## Pressure as a control on the band gap of Pb2TeSe (P4/mmm)

This section traces a search for the pressure at which the band gap of Pb2TeSe (P4/mmm) equals 0.278 eV, within 0.010 eV, based on r2SCAN calculations performed in VASP. The structures used here had previously been relaxed with PBE. It should be kept in mind that the calculations were restricted to 0, 1, 2 and 3 GPa.

The first run, at 0 GPa, gives 0.498 eV. Starting from an end setting, the search obtained a value above the target, so only settings on the opposite side remain under consideration. Of these, 1 GPa is taken next and gives 0.421 eV.

The last two runs, joined by a straight line, point to roughly 2.9 GPa. At 3 GPa, the closest setting available, the value is 0.274 eV. The value falls within the tolerance, and the search stops here, having used three runs.